Of 10 crystals of space group R3m, the one whose maximum zone-centre phonon frequency without LO shift equals 985.76 cm⁻¹ to within 20.00 cm⁻¹ is to be identified. Calculations are done singly, with HSE06 using the unnamed plane-wave code.

From previous calculations, the following values of the volume per atom are known for the candidates.

```
candidate  volume per atom (Å³)
SiC                      10.280
ScZnAsSe                 25.984
TaMoCN                   10.650
ZnInAsSe                 26.065
BaNiCu2                  21.066
Ti7TaC4                  13.259
Al2In3P5                 23.542
BaZn2Ni                  23.167
Ti7NbC4                  13.285
MgSnAsP                  26.424
```

The choice is guided by a trend seen in earlier results for crystals of space group R3m: where the volume per atom is larger, the maximum zone-centre phonon frequency without LO shift is mostly lower.

The first calculation, for BaZn2Ni, yielded 204.27 cm⁻¹. Too low. Following the rule of thumb, SiC was chosen next for its smaller volume per atom of 10.280 Å³, and it gave 978.85 cm⁻¹. This identifies the crystal in question, and no further candidates were examined.